### Effective electron mass across crystals of space group P4/nmm: progress toward a match

We set out to find which of 9 crystals of space group P4/nmm has an effective electron mass of 0.467 mₑ, within 0.020 mₑ, calculating the effective electron mass with PBEsol in FLEUR for one candidate at a time. All calculations start from structures that had previously been relaxed with r2SCAN.

As a starting point, the band gap of each candidate, obtained in earlier calculations, is given in the table below.

| candidate | band gap (eV) |
|---|---|
| CsMgBi | 0.447 |
| LaTeCl | 0.585 |
| CsMgSb | 0.813 |
| PbBrCl | 2.453 |
| PbClF | 3.306 |
| RbMgSb | 1.078 |
| KMgBi | 0.421 |
| TlAgTe | 0.344 |
| CaHgF4 | 1.985 |

Among crystals of space group P4/nmm, a larger band gap has generally gone together with a larger effective electron mass in earlier results, so the search was steered accordingly.

1. The search opened with RbMgSb, which gave 0.173 mₑ.
2. As that fell short of the target, PbBrCl followed, a crystal with a larger band gap (2.453 eV), and it gave 0.475 mₑ.

The search therefore stopped with this crystal as the one being looked for.